Among 14 crystals of space group P4mm, we looked for a crystal with a band gap of 1.778 eV, within 0.080 eV. Each candidate was calculated separately with LDA in SIESTA 5.4.2. The table below gives the mean atomic mass of every candidate, which was known beforehand.

```
candidate	mean atomic mass (u)
TiWSi2Ge2	72.2
CaSnO2	47.7
BaSrTi2O6	41.7
Zn3Ag3Au2	114.2
Ti2CuAg	66.8
Li2Be2CS	12.7
HfPbO3	86.7
MgZrO3	32.7
GaInO2	54.1
BaTaNO2	72.9
SrTaNO2	62.9
CaTaNO2	53.4
Cu3Ag3Au2	113.5
Cs3TaNb2O9	60.6
```

Previous results for crystals of space group P4mm pointed to a smaller band gap in those with a higher mean atomic mass, and this served as the guide for the search.

The search began with BaTaNO2. Its band gap was calculated as 0.612 eV. Since the value was too low, the next candidate had a lower mean atomic mass. This was BaSrTi2O6, with a mean atomic mass of 41.7 u, and it gave 1.779 eV. This was the crystal we had been looking for, and the search ended there.